# Search over biaxial strain in the (001) plane for a target mean nearest-neighbour distance in AlGa4InSb6 (Cm)

This report covers a search for the biaxial strain in the (001) plane that gives AlGa4InSb6 (Cm) a mean nearest-neighbour distance of 2.6571 Å within 0.0040 Å, based on r2SCAN calculations in VASP 6.6.1. The search is confined to -3, -1.5, 0, +1.5 and +3 %, since runs are possible at these settings only.

The initial calculation is made at −1.5 % and returns 2.6500 Å. The result so far is too low, and stretching a crystal usually moves its atoms apart. On that basis the search continues with 0 %, which returns 2.6687 Å. The search stops here without a result inside the tolerance. The target, 2.6571 Å, falls between the values from the neighbouring settings −1.5 % and 0 %. Setting −1.5 % gives the closest value, 2.6500 Å. By linear interpolation, the target would be reached at about −0.9 %.